For 11 crystals of the ReO3 type, the lattice parameter a is not yet known. The crystal that reaches 4.2998 Å, within 0.0600 Å, is located by calculating the candidates successively with PBE in VASP. The candidates, together with their known mean atomic mass, are as follows:

```
candidate	mean atomic mass (u)
In3As	105
TaC3	54
LiSb3	93
Ni3O	48
Hf3N	137
SnF3	44
Al3W	66
TeSe3	91
WO3	58
MoP3	47
Sb3C	94
```

The selection is guided by a trend found earlier for crystals of the ReO3 type: those with a higher mean atomic mass tend to have a larger lattice parameter a.

Starting with Hf3N, one obtains a lattice parameter a of 4.3889 Å.

A lower mean atomic mass is called for, as the last value was too high. For In3As, with a mean atomic mass of 105 u, the calculation gives 5.7227 Å.

The result for In3As moved away from the target, contrary to the rule of thumb. The mean atomic mass is therefore not the only factor, and the search continues. Since the value is too high, SnF3 is calculated next, its mean atomic mass (44 u) being lower. The result is 4.2983 Å.

Its value lies within the tolerance, and this crystal is accordingly the one that was sought. The search required three runs.